## Finding the biaxial strain in the (010) plane that gives TaNbO5 (Pmc2_1) a chosen electronic permittivity

Goal of this search: an electronic permittivity of 4.23 for TaNbO5 (Pmc2_1), with a tolerance of 0.01. The setting varied is biaxial strain in the (010) plane. Calculations use PBEsol in VASP 6.6.1. Only a limited set of settings is available. It consists of -1.2, 0, +1.2 and +2.4 %.

The first run, at +1.2 %, gives 4.19. Too low, then. With one run, the direction is not yet clear. We try 0 % next and get 4.24. That is close enough to 4.23. The search stops after two runs. Between the runs, an interpolation puts exactly 4.23 at about +0.24 %.